Search over pressure for a target minimum direct gap in CaMgSO (R3m)

For CaMgSO (R3m), the pressure is adjusted until the minimum direct gap comes to 2.214 eV, within 0.009 eV. The minimum direct gap is calculated with PBEsol in VASP 6.6.1. Runs are available only at 0, 2.5, 5 and 7.5 GPa.

The search starts at 0 GPa. The result is 2.091 eV. The starting setting was the most extreme one available. Its value fell short of the target. Settings on the far side do not exist, so the search moved the other way. With 2.5 GPa, the value is 2.152 eV.

From a straight line through the last two runs, the target lies at about 5.0 GPa. At 5 GPa, the nearest setting, the result is 2.209 eV. No further runs are needed. The tolerance is met.